Crystals that contain aluminium screened for minimum direct gap

This section searches 12 crystals that contain aluminium for a minimum direct gap of 1.5 eV, within 0.1 eV. Calculations are done individually with Quantum ESPRESSO, using LDA.

Values of mean nearest-neighbour distance for each candidate, from earlier calculations, are listed below.

| candidate | structure | mean nearest-neighbour distance (Å) |
|---|---|---|
| Al3BAs4 | R3m | 2.29 |
| Sc3AlInN5 | R3m | 2.18 |
| AlGaInAs3 | P3m1 | 2.46 |
| AlGaInN3 | P2_1 | 1.93 |
| ZnAlInO4 | R3m | 1.93 |
| Al3InAs4 | R3m | 2.45 |
| LaAlO3 | R-3c | 2.00 |
| Al2O3 | R-3c | 1.85 |
| AlGa4InN6 | Cm | 1.93 |
| ScAlGaN3 | Imm2 | 2.05 |
| GaAlP2 | R3m | 2.28 |
| Al3GaSb4 | Pm | 2.63 |

Among crystals that contain aluminium, a larger mean nearest-neighbour distance has mostly been found together with a smaller minimum direct gap in earlier results. This trend is used to select candidates. First run: AlGaInAs3, with a minimum direct gap of 0.2 eV. Too low. Moving to a smaller mean nearest-neighbour distance, the next run is GaAlP2 (mean nearest-neighbour distance 2.28 Å), with a result of 1.0 eV. A straight line through the last two results puts the target at a mean nearest-neighbour distance of about 2.17 Å. Of the remaining candidates, Sc3AlInN5 comes nearest (2.18 Å), and it gives 1.5 eV. This crystal is the one sought, and the search ends.